Finding the pressure at which CsF (rock salt) reaches a target minimum direct gap

The question: at which pressure does the minimum direct gap of CsF (rock salt) reach 6.008 eV, within 0.010 eV? We answer it with r2SCAN calculations in VASP. The setting is limited to a fixed set. It can take 0, 2, 4 and 6 GPa, and nothing in between.

The search begins at 0 GPa, where the value is 6.203 eV. The first run used the setting at one end of the range, and its value came out too high. Only settings on one side remain, so 2 GPa is next. It gives 6.107 eV.

From the last two runs, a linear estimate gives about 4.1 GPa. The closest setting we can use is 4 GPa. This gives 6.013 eV. This is within the tolerance. The search ends after three runs.